**Finding the pressure that gives Ti2HgN2 (P4mm) a chosen volume per atom**

The task: find the pressure at which the volume per atom of Ti2HgN2 (P4mm) comes to 15.9 Å³, within 0.1 Å³. The runs use PBEsol in Quantum ESPRESSO. The choice of settings is fixed. Calculations can be done at 0, 5, 10 and 15 GPa, and at no other values.

First try: 10 GPa. This gives 14.6 Å³.
Our value is too low. Because pressure lowers the volume per atom, the search moves toward 5 GPa. That run gives 15.1 Å³.
The linear estimate from the last two runs is −3.0 GPa. Nearest to that is 0 GPa, which gives 15.9 Å³.
The result matches 15.9 Å³ within the tolerance. We stop here.